### Finding the biaxial strain in the (001) plane that gives GeSn3O8 (C2/m) a chosen volume per atom

Our task concerns GeSn3O8 (C2/m). We look for the biaxial strain in the (001) plane at which its volume per atom is 11.60 Å³, within 0.02 Å³. The calculations use rigid-ion Morse and run in LAMMPS 22 Jul 2025. Only the following settings can be chosen for a run: 0, +1, +2 and +3 %.

We begin at 0 %. The first run gives 11.28 Å³. The current value is too low. Here the physics helps, since stretching a crystal usually gives it more volume. The next setting is therefore +1 %. It gives 11.39 Å³. A linear estimate from the last two runs points to about +2.9 %. We cannot use that exact value. The closest setting is +3 %, and it gives 11.61 Å³. The result is close enough to the target of 11.60 Å³. We can stop the search now.